**The volume per atom of Si4Ge3C (Amm2) as a function of strain along [010] under uniaxial stress**

We want to find the strain along [010] under uniaxial stress at which the volume per atom of Si4Ge3C (Amm2) comes to 18.523 Å³, to within 0.008 Å³, and use MACE-MPA-0 calculations in MACE 0.3.16 for this purpose. It is worth keeping in mind that the runs are limited to a fixed set of settings, namely -1, -0.5, 0, +0.5 and +1 %.

Our first run is at +0.5 %. It gives 18.586 Å³. Our current result is too high. We know from physics that stretching a crystal usually gives it more volume. This points to -0.5 % as the next setting, and the calculation gives 18.508 Å³. The target thus lies between the results at -0.5 % and +0.5 %, so the next run is at 0 %, between the two. It gives 18.547 Å³. Since -0.5 % and 0 % are adjacent settings and the target of 18.523 Å³ lies between their results, the search cannot be refined any further. Neither result is within the tolerance. We report -0.5 % as the closer one, with 18.508 Å³. Drawing a straight line between the two results, the target would be reached at about -0.31 %.